Selecting from crystals of three elements by minimum direct gap

Which of 10 crystals of three elements has a minimum direct gap of 1.286 eV, to within 0.080 eV? To answer this, the minimum direct gap is calculated for one candidate at a time, with r2SCAN+rVV10 in VASP. The calculations use structures that had previously been relaxed with rev-vdW-DF2. The mean atomic mass is already known for every candidate and is listed in the table below.

| candidate | structure | mean atomic mass (u) |
|---|---|---|
| Pb2TeSe | C2/m | 155.2 |
| Y2Ge2Te5 | P-3m1 | 106.8 |
| Cd2Bi2Se5 | P-3m1 | 115.3 |
| AlB2P3 | Cmcm | 23.6 |
| AlB2N3 | P6_3/mcm | 15.1 |
| Mg3GeO4 | C2/m | 26.2 |
| In2B3N5 | Fmm2 | 33.2 |
| WMoS4 | P-3m1 | 68.0 |
| WMoSe4 | Pmmn | 99.3 |
| AlBiO3 | P4mm | 56.8 |

For crystals of three elements, previous results indicate that the minimum direct gap is mostly smaller where the mean atomic mass is higher. The search makes use of this when choosing the next crystal. The search begins with In2B3N5, for which the calculation gives 2.913 eV. That is too high, so the next candidate is a crystal with a higher mean atomic mass: Y2Ge2Te5, whose mean atomic mass is 106.8 u. It gives 0.981 eV. From the last two results, a straight line suggests a mean atomic mass of about 95.2 u. The remaining candidate closest to this is WMoSe4 (99.3 u), giving 1.268 eV. This crystal meets the requirement, and the search is complete.